**Finding a crystal with a set bulk modulus among crystals of space group Pa-3**

Question: which of 10 crystals of space group Pa-3 reaches a bulk modulus of 52.8 GPa, within 5.0 GPa? I compute candidates one by one using PET-MAD-S 1.6 in UPET.

Earlier calculations supply the following mean nearest-neighbour distances for the candidates.

| candidate | mean nearest-neighbour distance (Å) |
|---|---|
| PtTe2 | 2.77 |
| OsS2 | 2.28 |
| RuS2 | 2.25 |
| FeS2 | 2.19 |
| CdSe2 | 2.52 |
| HgSe2 | 2.52 |
| PdTe2 | 2.79 |
| ZnSe2 | 2.46 |
| WAs2 | 2.55 |
| PtP2 | 2.25 |

Earlier results for crystals of space group Pa-3 show that those with a larger mean nearest-neighbour distance mostly have a lower bulk modulus. I use this to guide the choice. My first run is for ZnSe2. The bulk modulus is 63.2 GPa. Above the target, so the next candidate should have a larger mean nearest-neighbour distance. CdSe2, at 2.52 Å, gives 52.2 GPa. This is the crystal I was looking for, so the search ends here.